# Setting the density of CsSnI3 (cubic perovskite) with the share of I replaced by Cl: a worked example

In this example we search for a value of the share of I replaced by Cl. At that value, the density of CsSnI3 (cubic perovskite) should be 4.092 g/cm³, give or take 0.040 g/cm³. We use optB88-vdW in CP2K for every run. Keep in mind that only a few settings are available. They are 0, 33.3, 66.7 and 100 %.

First we try 66.7 %. We obtain 3.717 g/cm³. The value falls short of the target. To learn which way to go, we need another point. At 100 % we obtain 3.362 g/cm³. A linear estimate from the last two runs points to about 32 %. We cannot use that exact value. The closest setting is 33.3 %, and it gives 4.016 g/cm³. We moved in the right direction, but not far enough. The next run is further on, at 0 %. It gives 4.220 g/cm³. Between 0 % and 33.3 % there are no more settings to try. The target of 4.092 g/cm³ sits between their two results. Both results fall outside the tolerance. We report 33.3 % as the closest, with 4.016 g/cm³. A straight line through both results meets the target near 21 %.